SrTe (rock salt): the pressure that gives a chosen isotopically pure lattice thermal conductivity at 300 K

This section asks which pressure gives SrTe (rock salt) an isotopically pure lattice thermal conductivity at 300 K of 16.17 W/(m K), within 0.30 W/(m K), and answers it with PBEsol calculations in VASP. Calculations can be done at 0, 1, 2 and 4 GPa and at no other setting.

The first run, at 0 GPa, gives 9.52 W/(m K).

A value that is too low at the outermost setting leaves a single direction open. The search therefore continues with 2 GPa and obtains 12.96 W/(m K).

A straight line through the last two runs reaches the target at about 3.9 GPa. The nearest setting available is 4 GPa, which gives 16.25 W/(m K).

This agrees with 16.17 W/(m K) to within the tolerance, and the search is complete.

All runs described in this section are collected in the following table in the order they were carried out.

| pressure (GPa) | lattice thermal conductivity at 300 K, single isotopes (W/(m K)) |
|---|---|
| 0 | 9.52 |
| 2 | 12.96 |
| 4 | 16.25 |